# The in-plane stress of Li5PS4Cl2 (Amm2) as a function of the biaxial strain in the (001) plane

For Li5PS4Cl2 (Amm2), we look for the biaxial strain in the (001) plane that brings the in-plane stress to 0.328 GPa, allowing a tolerance of 0.070 GPa. Each run is an r2SCAN calculation in VASP 6.6.1. For this question, results are available only for -1, -0.5, +0.5 and +1 %.

We begin at −0.5 %, which gives −0.386 GPa.

The result is too low. Physics helps with the next choice here: more stretching needs more tensile stress. Following this, we move to +0.5 %, which gives 0.364 GPa.

The result is within the tolerance of the target value, so no further runs are needed. In total the search took two runs.